# Finding the biaxial strain in the (0001) plane at which CuI (P3m1) reaches a given band gap

Here it is shown how the biaxial strain in the (0001) plane can be found at which the band gap of CuI (P3m1) equals 2.982 eV to within 0.020 eV. Each run is a calculation with GLLB-SC in GPAW. The crystal structures used here had been relaxed beforehand with a different method, r2SCAN+D3(BJ). Calculations can be run only at the following settings: -2, -1, 0, +1 and +2 %.

At 0 %, the first run gives 3.124 eV.
Since the value is too high and the right direction is not yet known, a second run is made at +2 %. This gives 3.216 eV.
The next setting is found with a straight line through the last two runs, which meets the target at about -3.1 %. At -2 %, the nearest setting available, a value of 2.944 eV is obtained.
If a straight line is drawn through the last two results, the target is reached at about -1.4 %. The run is made at the nearest available setting, -1 %, and gives 3.045 eV.
No available setting gives a result within the tolerance. The target, 2.982 eV, falls between the results of -2 % and -1 %, which are adjacent settings. Of these, -2 % comes closest, with 2.944 eV. If a straight line is drawn between the two results, it meets the target at roughly -1.6 %.